At which pressure does the lattice parameter b of LiNb2AlO6 (Pmm2) reach 9.2381 Å, within 0.0200 Å? Calculations with PBEsol in VASP answer this. The calculations are limited to 0, 2, 4, 6 and 8 GPa.

First result: 9.5827 Å, at 0 GPa. 4 GPa is run next, because the value is too high and pressure usually shortens the lattice parameters. It gives 9.4303 Å. A straight line through the last two runs reaches the target near 9.0 GPa. The nearest available setting, 8 GPa, gives 9.2499 Å. This lies close enough to the target of 9.2381 Å, and the search is complete after three runs.

Every run, listed in the order it was made:

```
pressure (GPa)   b (Å)
0               9.5827
4               9.4303
8               9.2499
```